The maximum zone-centre phonon frequency without LO shift across crystals of space group Cm and how to hit a target

To find which of 15 crystals of space group Cm has a maximum zone-centre phonon frequency without LO shift of 677.48 cm⁻¹ within 30.00 cm⁻¹, we run PET-OMAD-S calculations in UPET, one candidate at a time.

The mean atomic mass is already known for each candidate and is listed below.

```
candidate,mean atomic mass (u)
TaNbCN,75.0
Ta5WN6,97.7
ZrSiGeN4,35.4
In5AsP4,77.3
Zr2Nb3C2N3,52.7
TaMoSi2Ge2,79.7
In3SbTe5Se,118.3
Nb2As3P,73.6
TaNbMo4P6,70.3
Ge2SnS3,60.0
Bi3SbTe5Se,146.6
AlGa7As5P3,61.4
CaMgC4,18.7
TaNb3Bi2As2,128.4
Si5Ge6Sn,57.9
```

Among crystals of space group Cm, earlier results indicate that the mean atomic mass and the maximum zone-centre phonon frequency without LO shift tend to move in opposite directions. This is used to guide the choice. Our first calculation, for TaMoSi2Ge2, yields 351.24 cm⁻¹. The value falls short, so we move to Zr2Nb3C2N3, with a lower mean atomic mass of 52.7 u, and obtain 641.66 cm⁻¹. With the result below the target, we try ZrSiGeN4, whose mean atomic mass of 35.4 u is lower. Its result is 963.56 cm⁻¹. The search ended without a match. Going by the results so far and the rule that guided the search, the wanted crystal should have a mean atomic mass between 35.4 u and 52.7 u, but none of the untried candidates falls in that range. The closest result was that of Zr2Nb3C2N3, at 641.66 cm⁻¹.